The aim is to find, among 10 crystals of space group P-6m2, one with an elastic constant C13 of 168 GPa within 6 GPa. Candidates are calculated one after the other with PBE in GPAW 26.7.0.

Earlier calculations give the volume per atom for every candidate, as shown in the following table.

| candidate | volume per atom (Å³) |
|---|---|
| TaW2N3 | 10.52 |
| Cs3HBr2 | 45.33 |
| MgCd3 | 22.19 |
| Cs2Cd2Br3Cl3 | 35.08 |
| Ti2GaAs3 | 19.58 |
| Ta2AsP | 16.77 |
| Al4P2S3 | 19.08 |
| Cs3Br2Cl | 48.22 |
| Ni2SbAs | 16.07 |
| Y2Se2S | 29.95 |

Since earlier results for crystals of space group P-6m2 mostly pair a larger volume per atom with a lower elastic constant C13, the candidates are chosen accordingly.

For the first candidate, TaW2N3, the elastic constant C13 comes out as 243 GPa. Being above the target, this calls for a larger volume per atom. MgCd3, at 22.19 Å³, gives 37 GPa. A straight line through the last two results puts the target at a volume per atom of about 14.77 Å³. Of the remaining candidates, Ni2SbAs comes nearest (16.07 Å³) and gives 92 GPa. The search produced no match. Its rule and the results obtained narrow the required volume per atom to between 10.52 Å³ and 16.07 Å³, and no candidate still untested lies in that range. Of the crystals computed, TaW2N3 gave the closest value, 243 GPa.